Here the search runs over 10 crystals that contain nickel, seeking a Sommerfeld coefficient of 1.9 mJ/(K²·mol of atoms) within 0.1 mJ/(K²·mol of atoms). We compute one candidate at a time, with PBEsol+DMFT in w2dynamics 1.1.5 on the bands of Quantum ESPRESSO 7.5. The geometries used here come from an earlier relaxation with r2SCAN. DMFT describes the paramagnet at 600 K. We already have the quasiparticle mass enhancement for each candidate from previous calculations:

| candidate | mass enhancement |
|---|---|
| InNiAu2 (I-4m2) | 1.55 |
| Al2CoNi (Heusler) | 1.52 |
| In2Ni3Sb (P6/mmm) | 1.26 |
| Al7Co4NiPt2 (Pm) | 1.61 |
| NbVNi4 (Pmmn) | 1.38 |
| NiPt3Si4Ge4 (P4/mmm) | 1.01 |
| Ni3Sn (Cu3Au type) | 1.60 |
| InNi2Cu (I4/mmm) | 1.34 |
| AlNi (R-3m) | 1.21 |
| NiPt4 (I4/m) | 1.34 |

Among crystals that contain nickel, a larger quasiparticle mass enhancement has mostly gone together with a larger Sommerfeld coefficient in earlier results, and we use this to choose.

Our first choice is Ni3Sn. Its Sommerfeld coefficient is 2.3 mJ/(K²·mol of atoms).

The value exceeds the target, so we turn to a crystal with a smaller quasiparticle mass enhancement. For InNiAu2, at 1.55, the result is 1.9 mJ/(K²·mol of atoms).

Since the result lies within the tolerance, this is the crystal sought and no further candidates need checking.